This search looked for the biaxial strain in the (0001) plane at which LiAlS2 (P3m1) had a mean nearest-neighbour distance of 2.227 Å, within 0.002 Å. All runs used WC in SIESTA 5.4.2. Only the settings -3, -1.5, 0, +1.5 and +3 % were accessible to the calculations.

Starting at 0 %, the calculation returned 2.247 Å. The next setting followed from physics: stretching a crystal usually moves its atoms apart. As the value was too high, we ran -3 %, which gave 2.227 Å. This met the requirement, and no further runs were made.